We want the biaxial strain in the (001) plane at which AlP (zinc blende) has a strain normal to the plane of 1.553 %, within 0.200 %. To find it, runs are made with PBEsol+D3(BJ) in VASP. Only the settings -1.6, -0.8, +0.8 and +1.6 % are available for calculation.

The search starts at +0.8 %. The result there is -0.874 %.
So far the result is too low. Given that a crystal that is stretched in a plane usually gets thinner across it, the setting on the side indicated is -1.6 %, and it yields 1.693 %.
That is close enough to the target to count, and the search ends here.